The question is which of 11 crystals of space group P-3m1 that contain selenium has a maximum zone-centre phonon frequency without LO shift of 228 cm⁻¹, within 8 cm⁻¹. The maximum zone-centre phonon frequency without LO shift is calculated one candidate at a time with MACE-MPA-0+D3(BJ) in MACE. Below, the candidates are listed with their known mean atomic mass.

```
candidate  mean atomic mass (u)
Al2SeS                    41.25
GaInSe2                   85.62
In2SeS                    85.17
Ga2SeS                    62.62
GeSn4Se10                 89.15
Ga2TeSe                   86.50
SrCa2Se3                  67.45
Sn5Se2S8                  67.20
Bi4Sb2Se3                146.26
Zr2SeS3                   59.60
MoSeS                     68.99
```

Earlier results for crystals of space group P-3m1 that contain selenium show that those with a higher mean atomic mass mostly have a lower maximum zone-centre phonon frequency without LO shift. This trend guides the choice of candidates.

1. The search begins with Zr2SeS3, which gives a maximum zone-centre phonon frequency without LO shift of 316 cm⁻¹.
2. Too high, so we move to a higher mean atomic mass. The candidate is GeSn4Se10, at 89.15 u. The calculation yields 226 cm⁻¹.

This matches the target of 228 cm⁻¹ within the tolerance. It is the crystal that was sought.